The volume per atom of Al4CoRh2Ru (P4mm) was calculated with VASP at the PBEsol level for several values of the biaxial strain in the (001) plane, until a value of 12.45 Å³ was reached within 0.02 Å³. No runs are possible at settings other than -2.25, -1.5, -0.75 and 0 %.

The first calculation, performed at 0 %, yielded 12.70 Å³.

The value obtained so far was too high. Since stretching a crystal usually gives it more volume, the search moved to -0.75 %, which gave 12.58 Å³.

A straight line through the last two runs reaches the target at about -1.56 %. The nearest available setting, -1.5 %, gave 12.46 Å³.

The target of 12.45 Å³ is thus met within the tolerance, and the search was concluded after three runs.